We look for a crystal among 11 crystals that contain gallium with a formation energy of −0.627 eV/atom, to within 0.100 eV/atom. Each candidate is calculated separately, using SevenNet-0 in SevenNet 0.13.0.

For each candidate, the volume per atom is already available from earlier calculations. The values are as follows.

```
candidate          volume per atom (Å³)
AlGa3As3N (P3m1)                 20.845
GaInSe2 (I222)                   26.921
BaHfGa2O6 (I-42m)                11.952
AlGa2P2N (Imm2)                  17.356
GaSb2As3 (P3m1)                  30.484
LiGaF4 (R-3m)                    10.232
Ga3Ag (P6_3/mmc)                 18.643
Gd2GaAu2P (P-6m2)                21.459
ScGa2InN4 (P-42m)                13.497
Ga6SbAsP4 (Cm)                   22.424
Al2Ga2SiO8 (Cm)                  10.341
```

Earlier results for crystals that contain gallium show that those with a larger volume per atom mostly have a higher formation energy. This guides which candidate to try next.

The search begins with AlGa2P2N, whose formation energy is −0.410 eV/atom. Since the value is too high, we pick ScGa2InN4, whose volume per atom is smaller at 13.497 Å³. The calculation gives −0.607 eV/atom. That settles it after two runs: this crystal is the one we were looking for.